### Which of the crystals that contain silicon has the wanted effective electron mass

Which of these 11 crystals that contain silicon reaches an effective electron mass of 0.46 mₑ within 0.01 mₑ? Running them in turn with r2SCAN in VASP. Relaxation was done separately, with LDA. Each candidate already has a calculated minimum direct gap. The values are below.

\begin{tabular}{lrr}
\hline
candidate & structure & minimum direct gap (eV) \\
\hline
Si4GeC5 & R3m & 3.10 \\
SiGe5N8 & I-4 & 3.12 \\
Ga2Cd3SiO8 & Cm & 1.27 \\
Sc2Cd3SiO8 & Cm & 1.70 \\
MgSiO3 & C2/m & 5.86 \\
Al2Cd3SiO8 & Cm & 1.64 \\
Si3Ge3N8 & R3 & 3.87 \\
Si2N2O & Cmc2\_1 & 5.69 \\
SiTe2O6 & P2\_1/c & 4.18 \\
Si5PbN8 & Pm & 2.13 \\
CaMgSi2O6 & C2/c & 6.13 \\
\hline
\end{tabular}

For crystals that contain silicon, a larger minimum direct gap mostly goes with a larger effective electron mass. That is from earlier results. We use it to pick the next candidate. First calculation, MgSiO3: 0.44 mₑ. Under target, so larger minimum direct gap next. Candidate CaMgSi2O6, minimum direct gap 6.13 eV. Result: 0.45 mₑ. The crystal we looked for is found. The search ends.